This search sought the share of Cl replaced by I giving Ca6As2Br3Cl3 (P-4m2) a lattice parameter a of 5.843 Å, within 0.010 Å. All runs used PBEsol with VASP. Runs were possible only at 0, 33.3, 66.7 and 100 %.

At 0 %, the first run gave 5.781 Å.

The search opened at an extreme setting. The value there was under the target, so the next run moved inward to 33.3 %, which yielded 5.840 Å.

This was within the tolerance, and the search for 5.843 Å ended after two runs.